On the biaxial strain in the (0001) plane at which ZrNCl (R-3m) attains a set minimum direct gap

Sought: the biaxial strain in the (0001) plane at which the minimum direct gap of ZrNCl (R-3m) reaches 2.75 eV, within 0.02 eV. This is answered by calculations with r2SCAN in VASP. The crystal structures had been relaxed with a different method, r2SCAN+D3(BJ), before these calculations. Runs can be performed at the following settings only: -4.5, -3, -1.5 and 0 %.

A first run at 0 % gives 2.46 eV.
The result from the first run, made at one end of the settings, is too low. The search is thus confined to one side, and -3 % follows. The value obtained is 2.75 eV.
At -3 %, 2.75 eV is obtained, which meets the target of 2.75 eV. This took two runs in all.